Question: at which pressure does the linear thermal expansion coefficient at 300 K of Ca (fcc) reach 16.6 ×10⁻⁶/K, within 0.3 ×10⁻⁶/K? We answer this with PET-OMAD-S calculations in UPET. Only the settings 0, 1.5, 3 and 6 GPa are available for runs.

Run 1 is at 0 GPa and gives 21.0 ×10⁻⁶/K. The opening run used one end of the settings. Its value is above what we want. Only the settings on one side can help now. With 1.5 GPa, the result is 17.5 ×10⁻⁶/K.

We moved in the right direction but fell short. So we go on to 3 GPa. The result is 15.9 ×10⁻⁶/K. The search ends without a match. The target, 16.6 ×10⁻⁶/K, falls between the results for the neighbouring settings 1.5 GPa and 3 GPa. Both miss it by more than the tolerance. 3 GPa comes closest, at 15.9 ×10⁻⁶/K. Interpolating linearly gives about 2.3 GPa.